In this exercise, we search 15 films that contain tellurium for one with an ionisation energy of 5.64 eV, to within 0.10 eV. Each candidate is calculated separately with PBE in VASP 6.6.1. The following table shows the band gap for all candidates, known from earlier calculations.

| candidate | crystal structure | film | band gap (eV) |
|---|---|---|---|
| Ge2TeS(010) | Cm | 4.0 Å | 1.04 |
| Zn2Hg2TeSe2S(11-20) | R3m | 4.3 Å | 1.67 |
| Zn4TeS3(10-10) | – | 13 Å, Te at the surface | 0.76 |
| CdTe(10-10) | P3_221 | 13.3 Å | 1.05 |
| MgSnTeC(11-20) | R3m | 3.9 Å | 1.15 |
| HgTe(10-10) | P3_221 | 6.9 Å | 0.64 |
| HgWTeO6(100) | P-42_1m | 8.0 Å | 2.21 |
| Cd3TeSeS(010) | Imm2 | 6.6 Å | 1.22 |
| AlGaTeO6(100) | P-42_1m | 4.6 Å | 1.80 |
| Sc2GeTe2Se2(100) | Imm2 | 8.4 Å | 0.56 |
| CdHgTeS(11-20) | R3m | 8.9 Å | 0.98 |
| AgSbTeSe(11-20) | P3m1 | 4.2 Å | 1.69 |
| Cd5Te4S(11-20) | R3m | 4.6 Å | 1.96 |
| Ge2PbTe3(11-20) | – | 13 Å, Pb at the surface | 0.50 |
| Zn5TeS4(100) | I-4m2 | 4.0 Å | 1.75 |

Among films that contain tellurium, earlier results show the ionisation energy mostly rising with the band gap: a larger band gap usually means a higher ionisation energy. This guides the search.

First we calculate AlGaTeO6(100) and obtain 8.03 eV.

Too high. Next is Sc2GeTe2Se2(100), whose band gap is smaller, at 0.56 eV. Its result is 4.63 eV.

The last two results, joined by a straight line, point to a band gap of about 0.93 eV. Among those left, CdHgTeS(11-20) is closest at 0.98 eV. It gives 5.42 eV.

A linear estimate gives a band gap of about 1.10 eV for the target. The nearest remaining candidate is MgSnTeC(11-20) (1.15 eV), which gives 4.88 eV.

This goes against the rule of thumb: MgSnTeC(11-20) takes us further from the target. Clearly the band gap is not the only factor, and the search goes on. Since we are below the target, we move to a larger band gap and try Zn2Hg2TeSe2S(11-20), with a band gap of 1.67 eV. This gives 5.61 eV.

That meets the target of 5.64 eV within the tolerance, so this is the crystal we wanted.